## Searching crystals that contain selenium for a target formation energy

The aim is to find, among 16 crystals that contain selenium, one with a formation energy of -1.05 eV/atom (tolerance 0.03 eV/atom). Candidates are calculated one by one using PET-OMat-S+D3(BJ) in UPET.

The table below gives the known mean atomic mass for every candidate.

```
candidate             mean atomic mass (u)
ZnHgTeSe (P3m1)                      118.1
HfPt2Se5S (Cm)                       110.6
In3Sb3Te5Se4 (Cm)                    110.9
ZnAlInSe4 (I-4)                       74.7
Ga6In6Te5SeS6 (P31m)                  84.0
HgSnSe2 (Cm)                         119.3
Mg3CdSe4 (P-43m)                      62.7
Ga3InTeSe3 (P3m1)                     86.1
Sb3AsTe4Se2 (Pm)                     110.9
GeSnSe2S2 (Pm)                        68.9
In6Te2Se3S (Cm)                      101.1
Cd5HgTe3Se3 (Cm)                     115.2
Mo2TeSe3 (P-6m2)                      92.7
Zr2Hf3SeS9 (Cm)                       72.4
Ga3InSe2S2 (P3m1)                     68.3
InSb3Te3Se3 (Pm)                     110.0
```

Among crystals that contain selenium, a higher mean atomic mass has mostly gone with a higher formation energy in earlier results. The search used this as a guide.

A first calculation for HgSnSe2 returns -0.25 eV/atom. To bring the value down, a candidate with a lower mean atomic mass is needed. ZnAlInSe4, whose mean atomic mass is 74.7 u, gives -0.68 eV/atom. As the result exceeds the target, the next candidate has a lower mean atomic mass. Mg3CdSe4 (62.7 u) yields -1.06 eV/atom. This crystal is therefore the one sought, and the search ends here.